Searching crystals with the antifluorite structure for a wanted maximum zone-centre phonon frequency without LO shift

The goal is a maximum zone-centre phonon frequency without LO shift of 116.0 cm⁻¹, within 10.0 cm⁻¹. There are 10 crystals with the antifluorite structure to choose from, and each is calculated with r2SCAN in VASP only when needed. Earlier calculations give the volume per atom of each candidate, listed in the table below.

| candidate | volume per atom (Å³) |
|---|---|
| Al2Au | 18.0 |
| Mg2Ge | 21.4 |
| Ni2Si | 12.2 |
| Ga2Pt | 17.4 |
| In2Si | 25.2 |
| In2Cu | 20.8 |
| Al2Cu | 15.7 |
| In2Ge | 26.5 |
| In2Au | 23.7 |
| Co2P | 11.1 |

In earlier results for crystals with the antifluorite structure, crystals with a larger volume per atom mostly show a lower maximum zone-centre phonon frequency without LO shift. That is the rule used here to select candidates. Starting with Ga2Pt, the result is 166.0 cm⁻¹. That is too high, so the next candidate should have a larger volume per atom: Mg2Ge, with 21.4 Å³. It gives 264.4 cm⁻¹. For Mg2Ge, the value moved the wrong way. The volume per atom alone does not decide the outcome, so we keep going. With the value above the target, In2Si is chosen for its larger volume per atom of 25.2 Å³. It yields 170.5 cm⁻¹. Too high. A larger volume per atom is needed, so In2Ge (26.5 Å³) is next, giving 116.7 cm⁻¹. This crystal matches the target of 116.0 cm⁻¹ within the tolerance, so it is the one we were looking for.